For ZnSnO3 (R3c), we look for the biaxial strain in the (11-20) plane that brings the volume per atom to 11.51 Å³, allowing a tolerance of 0.01 Å³. Each run is a PBEsol calculation in VASP 6.6.1. Calculations can be run only at the settings -0.75, 0, +0.75 and +1.5 %.

Our starting point is 0 %. There the result is 11.31 Å³. The result is too low. Physics helps with the next choice here: stretching a crystal usually gives it more volume. Following this, we move to +1.5 %, which gives 11.50 Å³. This is within the tolerance, so the search ends here.